# Identifying a crystal with a prescribed net spin moment per atom among crystals that contain antimony

To find a crystal among 9 crystals that contain antimony whose net spin moment per atom equals 1.102 μB within 0.040 μB, we calculated the net spin moment per atom candidate by candidate using WC in SIESTA 5.4.2. Prior to these calculations, the crystal structures were relaxed with PBEsol. For each candidate, the density of states near the Fermi level obtained in earlier calculations is given in the table below.

| candidate | DOS within 0.2 eV of the Fermi level (states/eV per atom) |
|---|---|
| MnPt2Sb (Heusler) | 0.5 |
| La2CoCuSb4 (P-4m2) | 0.7 |
| BaMnSbF (P4/nmm) | 0.6 |
| MnCu2Sb (Heusler) | 0.4 |
| CrSb (NiAs type) | 0.5 |
| MnNi2Sb (Heusler) | 0.5 |
| MnPd2Sb (Heusler) | 0.4 |
| VMnSbAs (P3m1) | 0.7 |
| BaCrSb2 (I4/mmm) | 0.7 |

For crystals that contain antimony, a higher density of states near the Fermi level has mostly been found alongside a smaller net spin moment per atom in earlier results, which informed the order in which candidates were examined. The initial calculation, for VMnSbAs, gives 0.954 μB. The value falls short of the target, and we therefore selected BaMnSbF, whose density of states near the Fermi level of 0.6 states/eV per atom is lower. Its calculation gives 0.964 μB. This is below the target, so we turned to a crystal with a lower density of states near the Fermi level, namely MnPt2Sb (0.5 states/eV per atom), which gives 1.064 μB. Its value matches the target of 1.102 μB within the tolerance, so this is the crystal that was sought.